For CdGeO3 (R-3c), I searched for the pressure that sets its lattice parameter c to 12.3259 Å, within 0.0200 Å, using LDA in SIESTA 5.4.2. I could only run the calculations at 0, 5, 10 and 20 GPa, so the answer has to come from those settings.

I began with 0 GPa, which gives 12.7519 Å. So far the value was too high. It is well established that pressure usually shortens the lattice parameters, so the next setting to try was 10 GPa, and it gave 12.5239 Å. Fitting a straight line to the last two runs points to about 18.7 GPa. The nearest setting, 20 GPa, gives 12.3386 Å. That result lies within the tolerance, so three runs were all it took.

Here is the full record of those runs, in the order they were made.

| pressure (GPa) | c (Å) |
|---|---|
| 0 | 12.7519 |
| 10 | 12.5239 |
| 20 | 12.3386 |